# A search over share of Zn replaced by Hg for a target lattice parameter a of Zn2TeS (P3m1)

We want to find the share of Zn replaced by Hg at which the lattice parameter a of Zn2TeS (P3m1) reaches 4.310 Å, within 0.020 Å. To answer this, we run calculations with PBEsol in VASP 6.6.1. Only the settings 0, 25, 50, 75 and 100 % are open to us for calculations.

At 100 %, our first run yields 4.381 Å. I start at one end of the range, and the result is too high. This leaves settings on one side only. With 75 %, the value becomes 4.298 Å. This lies within the tolerance of the target, so the search ends after two runs.